**Which of the crystals that contain silicon has the wanted minimum direct gap**

Here the target is a minimum direct gap of 1.039 eV, within 0.200 eV. There are 13 crystals that contain silicon to choose from. We work through them one at a time with PBE+D3(BJ) in VASP. Before these calculations, each crystal structure had been relaxed with PBEsol.

The mean atomic mass is already known for every candidate. It is listed below.

| candidate | mean atomic mass (u) |
|---|---|
| SiGeN2O (P2_1) | 28.9 |
| SiGeO4 (C2) | 27.5 |
| Si3N4 (Fd-3m) | 20.0 |
| SiO2 (Pna2_1) | 20.0 |
| SiGe5N8 (I-4) | 35.9 |
| SiGe3O8 (P2/m) | 31.2 |
| SiO2 (P6_222) | 20.0 |
| SiO2 (I-42d) | 20.0 |
| SiGe2SnO8 (Imm2) | 35.0 |
| Si3SnC4 (P3m1) | 31.4 |
| Sr3SiS (P3m1) | 64.6 |
| Si3N4 (I-43d) | 20.0 |
| SiGeSn2O8 (Pmmm) | 38.8 |

For crystals that contain silicon, earlier results link mean atomic mass and minimum direct gap. Where the mean atomic mass is higher, the minimum direct gap is mostly smaller. That steers the search.

1. Our first choice is Si3SnC4. The calculation gives 2.616 eV.
2. The result is above the target. We move to SiGeSn2O8, with a higher mean atomic mass of 38.8 u. Its result is 1.114 eV.

That matches 1.039 eV. The search ends after two runs.